Finding a wanted minimum direct gap among crystals of space group P-3m1 that contain oxygen

I used PBE0 in VASP to find which of 12 crystals of space group P-3m1 that contain oxygen reaches a minimum direct gap of 4.228 eV. The tolerance was 0.100 eV, and each run covered one candidate. I took structures that had already been relaxed with PBEsol. The mean atomic mass is already known for each candidate. Here it is:

| candidate | mean atomic mass (u) |
|---|---|
| La2SeO2 | 77.8 |
| ScAl2InO6 | 31.0 |
| ScGaCu2O4 | 38.2 |
| AlGa2InO6 | 37.7 |
| Nb2SnPb3O9 | 71.3 |
| Ba3Nb2SnO9 | 57.4 |
| Y2O3 | 45.2 |
| ScAl2GaO6 | 26.5 |
| Lu2SeO2 | 92.2 |
| La2O3 | 65.2 |
| Sc2O3 | 27.6 |
| AlInCu2O4 | 41.6 |

The choice was guided by earlier results for crystals of space group P-3m1 that contain oxygen. In those, a higher mean atomic mass mostly came with a smaller minimum direct gap. ScGaCu2O4 came first. Its minimum direct gap is 4.445 eV. That is too high. So the next candidate has a higher mean atomic mass: AlInCu2O4, at 41.6 u. It gives 4.177 eV. That settles it, after two runs in total.